It is to be determined which of 10 crystals of space group P-3 reaches a mean nearest-neighbour distance of 2.493 Å, with a tolerance of 0.030 Å. The calculations are run one candidate at a time in SevenNet, with SevenNet-0.

For each candidate, the mean atomic mass is known beforehand. These values are listed here.

```
candidate    mean atomic mass (u)
K2O                         31.40
Mg4As2O9                    26.07
K3NaW2O6                    50.33
BaLi2MgP2O8                 26.10
Tl2SnAs2S6                  79.06
Li2MgPbP2O8                 31.09
K2Sr2Si2O7                  32.43
K2Si2Pb2O7                  50.83
CaLi2MgP2O8                 19.16
SrLi2MgP2O8                 22.55
```

The candidates were chosen with the help of a trend seen in earlier results for crystals of space group P-3: where the mean atomic mass is higher, the mean nearest-neighbour distance is mostly larger as well.

First, K2Si2Pb2O7 is tried, giving 1.924 Å. Since the value is too low, a higher mean atomic mass is looked for. Tl2SnAs2S6 (79.06 u) is chosen and gives 2.490 Å. With this, the sought crystal is found, and no further candidates were calculated.